The aim is to find, among 11 point defects in crystals that contain lithium, a crystal whose substitution energy is 3.01 eV to within 0.20 eV. Candidates were calculated one after another using r2SCAN in the unnamed code. Values of the change in volume per atom from earlier calculations are available for all candidates and are shown in the table.

| candidate | crystal structure | defect | change in volume (%) |
|---|---|---|---|
| LiAl10CuO16 | P2/m | Zn-doped, cell of 28 atoms | 1.2 |
| Sr3LiSbO6 | R-3c | Zn-doped, cell of 44 atoms | 1.5 |
| LiZrAlPd | F-43m | Ta-doped, cell of 32 atoms | −0.7 |
| Li7TaO6 | R3 | Se-doped, cell of 56 atoms | 4.4 |
| LiScS2 | R-3m | O-doped, cell of 52 atoms | −0.7 |
| LiGeBO4 | I-4 | Mg-doped, −1.2% biaxial strain in the (001) plane, cell of 56 atoms | 0.9 |
| Li7Mg | P-6m2 | Ag-doped, cell of 48 atoms | −2.0 |
| Li2ZrTeO6 | R3 | Ni-doped, cell of 40 atoms | 1.5 |
| LiCl | rock salt | Mg-doped, cell of 54 atoms | 2.6 |
| LiNbO2 | P6_3/mmc | V-doped, cell of 32 atoms | −1.7 |
| LiO | P6_3/mmc | Na-doped, cell of 72 atoms | 1.7 |

Among point defects in crystals that contain lithium, a larger change in volume per atom has in earlier results mostly gone together with a higher substitution energy, and the search makes use of this.

A first calculation on Zn-doped Sr3LiSbO6 yields 3.89 eV. As the result exceeds the target, the search moves to a smaller change in volume per atom. The next candidate, Zn-doped LiAl10CuO16 (1.2 %), yields 2.98 eV. The result falls within the tolerance, so this crystal is the one that was looked for, and the search ends after two runs.